### Locating the strain along [100] under uniaxial stress at which HfCoNi2Si4 (Pm) attains a prescribed volume per atom

The question here is at which strain along [100] under uniaxial stress the volume per atom of HfCoNi2Si4 (Pm) reaches 12.887 Å³, within 0.007 Å³, and calculations with PBEsol in VASP are used to answer it. At our disposal are runs at the settings -2, -1, 0, +1 and +2 % and at no others, and it is within this set that the answer has to be found.

A first calculation at 0 % yields 12.845 Å³. It is known that stretching a crystal usually gives it more volume. With the current value too low, this fixes the side on which the search must continue, and the run with +2 % returned 12.908 Å³.

Taking the last two results as lying on a straight line gives an estimate of about +1.3 % for the target. The closest setting available is +1 %, where the calculation gives 12.874 Å³. Although the results for +1 % and +2 %, which are neighbours among the available settings, bracket 12.887 Å³, neither falls within the tolerance, and the search closes without success. The closer result belongs to +1 %, at 12.874 Å³, and a linear interpolation places the target at roughly +1.4 %.